### Thickness of a film with (110) faces as a control on the surface energy of BeCo2Si (Heusler)

The task: find the thickness of a film with (110) faces at which BeCo2Si (Heusler) has a surface energy of 2.782 J/m², within 0.007 J/m². We calculate with PBEsol in VASP. The answer has to come from a fixed set of settings, because runs are possible only at 3.8, 5.6, 7.5 and 9.4 Å.

We start with 7.5 Å and obtain 2.665 J/m². That is too low, and one run does not show which way to go, so we try 3.8 Å. It gives 2.786 J/m². This result meets the target within the tolerance, and the search ends.